The search here runs through 14 crystals that contain gallium, looking for a band gap of 1.6 eV within 0.1 eV. Each candidate is calculated in turn with BLYP, using Quantum ESPRESSO. Structural relaxation was done beforehand, with PBEsol.

Known values of mean atomic mass for all candidates are collected below.

<table>
<tr><th>candidate</th><th>structure</th><th>mean atomic mass (u)</th></tr>
<tr><td>MnGa2Ir</td><td>P4/mmm</td><td>96.65</td></tr>
<tr><td>GaAs</td><td>zinc blende</td><td>72.32</td></tr>
<tr><td>GaInSbAs</td><td>Pmm2</td><td>95.31</td></tr>
<tr><td>Al2GaIn2P5</td><td>Cm</td><td>50.82</td></tr>
<tr><td>GaCo3Ge2</td><td>P6/mmm</td><td>65.30</td></tr>
<tr><td>Al2GaInN4</td><td>P3m1</td><td>36.82</td></tr>
<tr><td>Ga2SbP</td><td>R3m</td><td>73.05</td></tr>
<tr><td>Sr2GaSbO6</td><td>I4/m</td><td>46.27</td></tr>
<tr><td>MnGa2Ru</td><td>P4/mmm</td><td>73.86</td></tr>
<tr><td>Al2Ga3InN6</td><td>P3m1</td><td>38.50</td></tr>
<tr><td>GaTlP2</td><td>R3m</td><td>84.01</td></tr>
<tr><td>GaInO3</td><td>R3c</td><td>46.51</td></tr>
<tr><td>GaAlN2</td><td>P3m1</td><td>31.18</td></tr>
<tr><td>Sc2AlGa4InO12</td><td>P1</td><td>35.13</td></tr>
</table>

Among crystals that contain gallium, a higher mean atomic mass has mostly gone together with a smaller band gap in earlier results, and that pattern guides the search.

Starting with MnGa2Ir, the calculation gives 0.0 eV. Since the value is below the target, GaAs follows, its mean atomic mass of 72.32 u being lower. It returns 0.2 eV. Below the target, then. Next in line is Sr2GaSbO6, chosen for its lower mean atomic mass of 46.27 u, and it gives 1.6 eV. This is the crystal the search was looking for, found after three runs.